Calculations with PBEsol in Quantum ESPRESSO were used to find the strain along [110] under uniaxial stress giving Li3Sb (Fm-3m) a transverse strain of 0.34 %, within 0.03 %. Only the settings -1.6, -0.8, +0.8 and +1.6 % were available for the runs.

The search began at +0.8 %, which gave -0.15 %.

Because a crystal that is stretched in one direction usually shrinks across it and the value so far was too low, the setting -1.6 % was tried next. It gave 0.32 %. The result fell within the tolerance, and no further runs were needed.